Runs with SevenNet-0 in SevenNet 0.13.0 are to find the biaxial strain in the (0001) plane at which the volume per atom of Ti3Co3SiGe2 (P-6) is 13.65 Å³, within 0.02 Å³. The settings are limited to -2, -1, 0, +1 and +2 %.

Start at 0 %, giving 13.55 Å³. Stretching a crystal usually gives it more volume. With the value too low, this points to +2 %, which gives 13.73 Å³. The last two points, joined by a straight line, give about +1.1 %. Closest available is +1 %, giving 13.65 Å³. That meets the target of 13.65 Å³ within tolerance after three runs. Search complete.